A crystal with the wanted minimum direct gap among crystals of space group Pna2_1

Question: which of 10 crystals of space group Pna2_1 has a minimum direct gap of 3.26 eV, within 0.10 eV? The minimum direct gap is calculated for one candidate at a time, with PBEsol in SIESTA 5.4.2.

Earlier calculations give the formation energy of each candidate:

```
candidate  formation energy (eV/atom)
ZnSiN2                        -1.0834
MgSiSb2                        0.0027
Zn2NCl                        -0.6359
ScInN2                        -1.0687
MgGeSb2                       -0.0182
MgGeAs2                       -0.2314
MgSiAs2                       -0.2881
MgSiP2                        -0.3978
SiO2                          -2.7034
MgGeP2                        -0.2635
```

Among crystals of space group Pna2_1, a higher formation energy mostly goes with a smaller minimum direct gap, according to earlier results. The choice follows this. For MgGeP2, taken first, the minimum direct gap is 1.55 eV. To bring the value up, ZnSiN2 is chosen (formation energy -1.0834 eV/atom, lower). Result: 3.82 eV. Drawing a straight line through the two latest points gives a formation energy of roughly -0.8811 eV/atom. ScInN2, with -1.0687 eV/atom, is nearest and yields 2.28 eV. Stopping here. Between -1.0834 eV/atom and -1.0687 eV/atom is where the formation energy of the wanted crystal should be, judging by the results and the search rule, yet every remaining candidate falls outside that range. ZnSiN2 came closest, with 3.82 eV. The target was 3.26 eV.